Matching a wanted formation energy within crystals that contain yttrium

The question here is which of 14 crystals that contain yttrium has a formation energy of −1.403 eV/atom, within 0.100 eV/atom. We calculate the formation energy for one candidate at a time, using LDA in CP2K.

The candidates and their volume per atom, as known from earlier calculations, are these:

| candidate | structure | volume per atom (Å³) |
|---|---|---|
| Y2ScAl2N5 | C2/m | 11.43 |
| YInMoSiS8 | I-4m2 | 22.97 |
| Y2MgP2Br2 | R3m | 27.17 |
| Y3AlInN5 | R3m | 12.46 |
| YInCu2O4 | C2/m | 14.12 |
| YSc2N3 | C2/m | 11.95 |
| Y2ScInN4 | Cm | 12.82 |
| Y4Al4SiGe3 | Amm2 | 19.05 |
| YScAl2O6 | P-3m1 | 10.68 |
| Y2ScAlN4 | P4mm | 12.07 |
| Y2MgNiCu | Cmmm | 19.42 |
| YGa2InO6 | R3 | 11.33 |
| Y2GaInS6 | P-6m2 | 22.63 |
| Y2O3 | P4_2/mcm | 15.09 |

In crystals that contain yttrium, as earlier results show, the formation energy is mostly higher when the volume per atom is larger. This served as our guide in the search. Our first candidate, Y2ScAl2N5, gives a formation energy of −1.800 eV/atom. Since the value is too low, the next choice is Y2ScInN4, with a larger volume per atom of 12.82 Å³. Its result is −1.650 eV/atom. A linear estimate from the last two results gives a volume per atom of about 15.11 Å³. The closest remaining candidate is Y2O3, at 15.09 Å³. It gives −3.601 eV/atom. Here the result for Y2O3 went against the trend in volume per atom, moving away from the target. We take this into account and continue. Since the value is too low, the next choice is Y2MgP2Br2, with a larger volume per atom of 27.17 Å³. Its result is −1.398 eV/atom. This is the crystal we were looking for, so the search ends here.